# Search over biaxial strain in the (001) plane for a target in-plane stress of BaSiO3 (Amm2)

The task is to find the biaxial strain in the (001) plane at which the in-plane stress of BaSiO3 (Amm2) reaches -4.062 GPa, within 0.500 GPa. This is determined by calculations with MACE-MPA-0 in MACE 0.3.16. Only the settings -2, -1, +1 and +2 % can be run.

A first calculation at -2 % yields -5.056 GPa.

The last value is too low. Because more stretching needs more tensile stress, the search moves to +1 %. The result there is 2.284 GPa.

The target lies between the results at -2 % and +1 %, so the next run is at -1 %, between them. It gives -2.472 GPa.

The target of -4.062 GPa falls between the results for -2 % and -1 %, which are neighbouring settings, but neither result is within the tolerance. No available setting meets the target. The nearest result is -5.056 GPa, from -2 %. A straight line between the two results gives -4.062 GPa at about -1.6 %.